This memo tracks a search: for NaLiCl2O8 (Amm2), what biaxial strain in the (100) plane brings the in-plane stress to 0.395 GPa within 0.070 GPa? Each run uses PBE in VASP. We can run the calculations at -2.4, -1.2, +1.2 and +2.4 % and at no other settings.

The first run, at +2.4 %, gives 0.512 GPa. So far the result is too high. We know that more stretching needs more tensile stress, so that points to -1.2 % as the next setting. It gives -0.568 GPa. The runs at -1.2 % and +2.4 % fall on either side of the target. A run at +1.2 %, between the two, gives 0.349 GPa. That result is within the tolerance, which wraps up the search after three runs.